Determination of the strain along [0001] under uniaxial stress yielding a specified effective hole mass for ScInN2 (P3m1)

The question is at which strain along [0001] under uniaxial stress the effective hole mass of ScInN2 (P3m1) comes to 0.561 mₑ, within 0.003 mₑ. It was answered by calculations with PBEsol using VASP. No settings other than -3.6, -2.4, -1.2 and 0 % can be used in the calculations.

The first run, at 0 %, gave 0.568 mₑ. Since the first run, at the outermost setting, gave too high a value, only one direction was left open. Accordingly, -2.4 % was examined next, and 0.425 mₑ was obtained. As the target is bracketed by -2.4 % and 0 %, the next calculation was carried out at -1.2 %, which gave 0.560 mₑ. The value agrees with the target of 0.561 mₑ within the tolerance, and the search was therefore stopped after three runs.